At which pressure does the band gap of W2Se3S (P-3m1) reach 0.98 eV, within 0.01 eV? This is answered by calculations with HSE06@PBE in GPAW. The structures used here had been relaxed beforehand with a different method, PBE+D3(BJ). Within this protocol, a run can be made at each of 0, 0.5, 1 and 1.5 GPa, and at no setting outside this list.

At 0 GPa, the starting point, the calculation gives 1.07 eV.

The value obtained at the extreme setting used first is too high. This leaves only the settings on one side to be examined, beginning with 1 GPa, for which the calculation gives 1.00 eV.

A linear estimate from the last two points puts the target near 1.29 GPa, so the run is made at 1.5 GPa, the closest setting available, and gives 0.98 eV.

The result lies close enough to the target of 0.98 eV, and the search stops after three runs.